We seek the biaxial strain in its plane at which the ionisation energy of WMoTe4 (single layer) equals 4.65 eV to within 0.01 eV. The calculations use PBE as implemented in CP2K. Runs are limited to -1.6, -0.8, 0, +0.8 and +1.6 %, and no intermediate settings are available.

The initial calculation at 0 % yields 4.71 eV. As the result is too high and the direction of change is not yet known, a second calculation follows at -1.6 %. It yields 4.65 eV. At -1.6 % we obtain 4.65 eV, which meets the target. In total, two runs were needed.